### Pressure needed for the target entropy at 298 K of PbSe (rock salt)

Goal: the pressure at which the entropy at 298 K of PbSe (rock salt) reaches 47.6 J/(K·mol of atoms), within 0.3 J/(K·mol of atoms). Calculations with PBE in Quantum ESPRESSO answer this. Only the settings 0, 2, 4, 6 and 8 GPa are available for runs.

At 0 GPa, the first run gives 52.3 J/(K·mol of atoms). Since the first run, at an extreme setting, came out too high, settings on only one side are left. Next: 2 GPa, giving 50.2 J/(K·mol of atoms). A linear estimate from the last two runs puts the target near 4.5 GPa. We run at 4 GPa, the closest available setting, and get 48.6 J/(K·mol of atoms). A straight line through the last two runs reaches the target at about 5.2 GPa. The nearest available setting, 6 GPa, gives 47.4 J/(K·mol of atoms). This is within tolerance of the target, so the search ends.